Among 12 crystals that contain caesium, the one sought has a formation energy of −1.133 eV/atom, allowing 0.060 eV/atom. Its formation energy is obtained candidate by candidate with PBEsol in CP2K. The table lists the volume per atom for each candidate, known from earlier calculations.

```
candidate            volume per atom (Å³)
Cs4NbGaCl12 (R-3m)                 30.199
Cs2SnPbCl6 (P4/mmm)                35.572
CsScTeSe (Pmm2)                    42.761
Cs2TeCl6 (Fm-3m)                   32.099
Cs2K3LiTeO2 (P-4m2)                32.276
Cs4CdAsP (R3m)                     46.651
CsSnIBrCl (Pmmm)                   41.124
CsYO2 (P6_3/mmc)                   20.403
CsLuS2 (R-3m)                      26.856
Cs3NbO8 (I-42m)                    19.109
Cs2AsPH4O8 (Pm)                    15.306
CsIn2Ag2As3 (P-4m2)                26.562
```

Earlier results for crystals that contain caesium show that those with a larger volume per atom mostly have a higher formation energy. This guides the choice among the candidates.

For CsSnIBrCl, the first candidate, the calculation gives −1.357 eV/atom. The value is below the target. A candidate with a larger volume per atom, CsScTeSe at 42.761 Å³, gives −1.151 eV/atom. This crystal matches the target of −1.133 eV/atom and is the one that was looked for. The search ends after two runs.